**Search over biaxial strain in the (001) plane for a chosen in-plane stress of CaTiO3 (I4/mcm)**

The aim is to find the biaxial strain in the (001) plane that brings the in-plane stress of CaTiO3 (I4/mcm) to 2.4 GPa, with a tolerance of 0.6 GPa. Runs were done with rigid-ion Morse in LAMMPS 22 Jul 2025. Apart from -2, -1, +1 and +2 %, no settings are accessible to the runs.

The initial run was done at +2 % and yields 5.1 GPa. The value so far is too high. Since more stretching needs more tensile stress, the next run uses −1 %, which gives −2.9 GPa.

A straight line through the last two runs reaches the target at about +1.0 %. The nearest available setting is +1 %, which gives 2.6 GPa. The target of 2.4 GPa is thus met within tolerance, and the search stops here.

For reference, the complete set of runs is given below, in the order in which they were performed.

| strain (%) | in-plane stress (GPa) |
|---|---|
| 2 | 5.1 |
| −1 | −2.9 |
| 1 | 2.6 |